The density across crystals of space group R-3m that contain palladium and how to locate a target value

Which of these 12 crystals of space group R-3m that contain palladium has a density of 9.0 g/cm³, within 0.3 g/cm³? We calculate the density with PET-OMat-S in UPET 0.3.1, one candidate at a time. We do know one thing in advance: the mean atomic mass of each candidate, listed below.

```
candidate,mean atomic mass (u)
Ni4CuPdSn2,80.27
PdPt,150.75
CuPdSi4,47.05
PdRh,104.66
Cu3Pd3Sn2,93.41
ZnPdO2,50.95
Fe2CoPd,69.26
CrPdO2,47.60
Li2MgMnPd4,64.85
Au3Pd3Sn2,143.45
Ag3Pd3Sn2,110.04
NiPd,82.56
```

Earlier results for crystals of space group R-3m that contain palladium show that those with a higher mean atomic mass mostly have a higher density. We use this to guide the choice.

The search starts at PdRh, and the density we obtain is 11.9 g/cm³.

The result is above the target, so the next candidate should have a lower mean atomic mass. We take Fe2CoPd, whose mean atomic mass is 69.26 u, and get 9.1 g/cm³.

This crystal is the one we were looking for, since its result lies within the tolerance of the target.